Which of the crystals that contain rhenium comes closest to the wanted density

Which of 14 crystals that contain rhenium has a density of 5.7 g/cm³, within 0.1 g/cm³? To find out, we calculate the density for one candidate after another with r2SCAN+rVV10 in VASP. Each candidate's mean atomic mass is known in advance, as shown in the following table.

| candidate | structure | mean atomic mass (u) |
|---|---|---|
| ReW2MoSe8 | Pm | 106.8 |
| NbReSe2S2 | P3m1 | 83.5 |
| ReMo3Se8 | Pmm2 | 92.2 |
| NbReTe3S | P3m1 | 115.7 |
| ReMoSe4 | C2/m | 99.7 |
| ReMo2S6 | Cm | 63.4 |
| CsReO4 | I4_1/amd | 63.9 |
| ReSnS4 | P-6m2 | 72.2 |
| ReMo3Te8 | Pmm2 | 124.6 |
| TaReSn2S8 | Pmm2 | 71.8 |
| ReMo3S8 | Pmm2 | 60.9 |
| TaReTeS3 | P3m1 | 98.5 |
| ReWSe2S2 | P3m1 | 98.7 |
| ReMoS4 | Pm | 68.4 |

For crystals that contain rhenium, earlier results suggest that the mean atomic mass and the density mostly rise together, so those with a higher mean atomic mass tend to have a higher density. This guides the choice.

For ReMoSe4, the first candidate, the calculation yields 8.1 g/cm³.

That is too high, so a crystal with a lower mean atomic mass is next: ReMo3S8, whose mean atomic mass is 60.9 u. It gives 5.6 g/cm³.

With 5.6 g/cm³, ReMo3S8 meets the target of 5.7 g/cm³, and the search ends after two runs.